Sought is the pressure at which Zn5CdS6 (P3m1) has a mean nearest-neighbour distance of 2.326 Å, within 0.001 Å. Calculations with r2SCAN in GPAW 26.7.0 are used. Runs are restricted to 0, 0.5, 1 and 1.5 GPa, and no other settings can be used.

The first run, at 0 GPa, gives 2.341 Å.

It is known that pressure usually brings the atoms closer together. With the current value too high, 0.5 GPa was therefore chosen next, and 2.336 Å was obtained.

The linear estimate based on the last two runs is 1.50 GPa. Taking the nearest available setting, 1.5 GPa, yields 2.326 Å.

Since the target is reached within the tolerance, the search is complete.